Find the pressure for which the lattice parameter c of SiGe (P-6m2) equals 13.061 Å, within 0.005 Å. The calculations use PBE and run in GPAW. Only the following settings can be computed: 0, 0.5, 1, 1.5 and 2 GPa.

The first setting is 1 GPa. The value there is 13.004 Å.

The value so far is too low. We know that pressure usually shortens the lattice parameters. So the next setting is 0.5 GPa, on the side this points to. It gives 13.032 Å.

A linear estimate from the last two runs gives about -0.02 GPa. The nearest available setting is 0 GPa. There we get 13.060 Å.

The target of 13.061 Å is reached within the tolerance. The search ends after three runs.